We search for the strain along [111] under uniaxial stress that brings the volume per atom of BaSnO3 (cubic perovskite) to 13.97 Å³ within 0.01 Å³, using rigid-ion Morse in LAMMPS. The available runs cover -1, -0.5, 0, +0.5 and +1 % and no settings in between.

Starting at 0 %, the result is 14.04 Å³.

The current result is too high, and stretching a crystal usually gives it more volume. The search therefore tries -1 % next and obtains 13.97 Å³. The result lies within the tolerance, which ends the search after two runs.